# Picking from crystals that contain indium by minimum direct gap

The aim is a crystal with a minimum direct gap of 1.171 eV, within 0.060 eV, chosen from 12 crystals that contain indium. Candidates are calculated one by one with r2SCAN+rVV10 in the unnamed plane-wave code. Earlier calculations give me the volume per atom for each candidate, as follows.

```
candidate    structure  volume per atom (Å³)
AlIn6N7           C2/m                 11.96
GaInSbAs           R3m                 28.28
InGeBi3Te7        P3m1                 32.75
GaInCu2O4        P-3m1                 12.14
InSe             P-6m2                 29.44
AlGa4In3Sb8         Pm                 30.76
AlInBN3           P3m1                 10.47
In2O3             R-3c                 12.64
Al3GaInSb5         R3m                 30.09
YGaInN3           P3m1                 12.11
InCuO2        P6_3/mmc                 13.54
GaInAs2           Amm2                 25.19
```

I rely on a pattern seen earlier for crystals that contain indium: those with a larger volume per atom mostly show a smaller minimum direct gap.

My first choice is GaInCu2O4, with a result of 1.519 eV. Since the value lies above the target, I choose a crystal with a larger volume per atom. This is InCuO2 (13.54 Å³), which gives 1.211 eV. That is within the tolerance, so this is the crystal I was looking for.